Calculations with PET-OMat-S in UPET were used to establish at which share of In replaced by Ti the lattice parameter b of AlIn2Sb3 (Cm) comes to 4.596 Å, with a tolerance of 0.002 Å. Calculations are available only at 0, 8.33, 12.5 and 25 %.

The first setting tested was 8.33 %, giving 4.575 Å.

The value falls short of the target, and with a single point the direction of change is unknown. A second calculation at 0 % gave 4.597 Å.

This is within the tolerance of the target, and the search was ended after two runs.

If exactly 4.596 Å is required, interpolation between the runs gives a setting of about 0.38 %.